## Looking through films with (0001) faces for the right ionisation energy

Among 13 films with (0001) faces, I looked for one with an ionisation energy of 7.472 eV, within 0.200 eV, calculating one at a time with PBEsol in the unnamed plane-wave code. For each candidate, the mean nearest-neighbour distance is known from previous calculations:

\begin{tabular}{lrrr}
\hline
candidate & crystal structure & film & mean nearest-neighbour distance (Å) \\
\hline
InCu3O2(0001) & R-3m & 13.0 Å & 1.9264 \\
SnO2(0001) & P3\_121 & 8.3 Å & 1.9550 \\
Gd2SeO2(0001) & – & 12 Å, Se at the surface & 2.4558 \\
Mg3P2(0001) & P-3m1 & 13.0 Å & 2.5600 \\
BaMo3Te3(0001) & P6\_3/m & 4.6 Å & 2.7177 \\
SiO2(0001) & P3\_221 & 5.4 Å & 1.5751 \\
Si7S2O12(0001) & – & 13 Å, S at the surface & 1.6489 \\
TiZnO3(0001) & R-3 & 9.2 Å & 1.8843 \\
LaOF(0001) & R-3m & 13.4 Å & 2.4342 \\
Gd2SO2(0001) & – & 12 Å, S at the surface & 2.4363 \\
MgNiO3(0001) & R-3 & 13.5 Å & 1.8814 \\
GeO2(0001) & P3\_221 & 7.6 Å & 1.7585 \\
Y2O3(0001) & P-3m1 & 5.8 Å & 2.2649 \\
\hline
\end{tabular}

The guide here was a trend from earlier results for films with (0001) faces, in which a larger mean nearest-neighbour distance mostly comes with a lower ionisation energy.

1. The first candidate was Gd2SeO2(0001), and its ionisation energy came out as 6.264 eV.
2. Too low, so I picked Y2O3(0001), whose mean nearest-neighbour distance of 2.2649 Å is smaller. Its result was 6.402 eV.
3. Since the result was too low, I moved to a crystal with a smaller mean nearest-neighbour distance, SnO2(0001) (1.9550 Å), and got 7.424 eV.

So the answer is SnO2(0001), at 7.424 eV. It took three runs.